Tuning the transverse strain of NbPt6Mo (P-6m2) through the strain along [0001] under uniaxial stress

The question here is which strain along [0001] under uniaxial stress brings the transverse strain of NbPt6Mo (P-6m2) to 0.3 % within 0.1 %, and we address it with rev-vdW-DF2 in CP2K. Because the runs could be performed only at -2, -1, +1 and +2 %, the search for the wanted value is restricted to these settings.

Starting at +2 %, the calculation returns −0.5 %.

The value so far was too low. Because a crystal that is stretched in one direction usually shrinks across it, the next run used −1 %, which gave 0.3 %.

That is close enough to the target of 0.3 %, and the search is complete after two runs.